**Tuning the product of resistivity and mean free path of WSi2 (I4/mmm) by pressure**

Calculations with PBE in Quantum ESPRESSO were used to determine at which pressure the product of resistivity and mean free path of WSi2 (I4/mmm) came to 46.055 ×10⁻¹⁶ Ω m², within 0.100 ×10⁻¹⁶ Ω m². Only the settings 0, 2, 4, 6 and 8 GPa were available for the runs.

The first value obtained, at 0 GPa, was 48.963 ×10⁻¹⁶ Ω m². At the outermost setting the value was too high. This left the settings on one side only, and of these 4 GPa was taken next. It gave 47.458 ×10⁻¹⁶ Ω m². A linear estimate from the last two runs put the target at about 7.7 GPa, so the next run was made at the nearest available setting, 8 GPa. It gave 46.115 ×10⁻¹⁶ Ω m². This was within the tolerance, and the search ended there.